This run series determines the pressure at which the isotopically pure lattice thermal conductivity at 300 K of NaTlO2 (R-3m) reaches 5.42 W/(m K), within 0.08 W/(m K). Each run is a PBEsol calculation in VASP 6.6.1. Runs are possible only at the following settings: 0, 1.5, 3 and 4.5 GPa.

A first calculation is made at 3 GPa. It returns 6.51 W/(m K). The target is lower than this result. A second point is needed to find the direction. At 0 GPa, the value is 5.39 W/(m K). This meets the tolerance. The workflow ends the search. An interpolation between the runs puts the exact value of 5.42 W/(m K) at about 0.08 GPa.